The question was at which thickness of a film with (11-20) faces the ionisation energy of MgZnTe2 (P3m1) reached 5.801 eV, within 0.010 eV. We answered it with r2SCAN+rVV10 calculations in VASP. A prior relaxation with PBE supplied the crystal structures. The answer had to come from runs at 4.5, 6.7, 8.9 and 11.2 Å. Those were the only settings allowed.

At 6.7 Å, the first run gave 5.893 eV.

That was too high. One run did not show which way to go, so we tried 11.2 Å. It gave 5.804 eV.

The target was 5.801 eV, and this result fell within the tolerance. The search ended.